Find the biaxial strain in the (001) plane that brings the volume per atom of Si2N2O (Cmc2_1) to 11.707 Å³ within 0.030 Å³. Calculations use r2SCAN in the unnamed code. The runs are restricted to -2.4, -1.6, -0.8 and 0 %, and no other settings are available.

We start at 0 % and obtain 11.868 Å³. The current result is too high. Given that stretching a crystal usually gives it more volume, -1.6 % is the sensible next choice, and it yields 11.526 Å³.

A linear estimate from the last two runs puts the target near -0.75 %. We take the closest setting, -0.8 %, and obtain 11.700 Å³. The result agrees with the target of 11.707 Å³ within the tolerance, so no further runs are needed.

The runs described above are collected in the following table, in the order they were performed.

| strain (%) | volume per atom (Å³) |
|---|---|
| 0 | 11.868 |
| -1.6 | 11.526 |
| -0.8 | 11.700 |